Which of 10 crystals that contain germanium has a formation energy of −1.8944 eV/atom, within 0.0200 eV/atom? We calculate the formation energy one candidate at a time with PBE in CP2K.

For each candidate, the volume per atom is known from earlier calculations:

| candidate | volume per atom (Å³) |
|---|---|
| PtIr3Ge4 (Pm) | 16.3 |
| GeSnSb4Se8 (P1) | 30.4 |
| Si4Ge5Pb (Cm) | 24.0 |
| ZrTiGe2 (Pmma) | 18.1 |
| Nb2W2Si7Ge (Pm) | 14.5 |
| GePbB2O6 (R-3) | 11.6 |
| MoSiGe (Cmmm) | 14.6 |
| Si3Ge2 (Cm) | 21.7 |
| HfSi2Ge2C (Imm2) | 18.9 |
| Ni3PtSi2Ge2 (P4mm) | 13.5 |

Earlier results for crystals that contain germanium show that a larger volume per atom mostly goes with a higher formation energy. This guides the choice. For MoSiGe, the first candidate, the formation energy is −0.2192 eV/atom. This is too high, so we pick a crystal with a smaller volume per atom: GePbB2O6, at 11.6 Å³. It gives −1.8866 eV/atom. This crystal is the one we were looking for.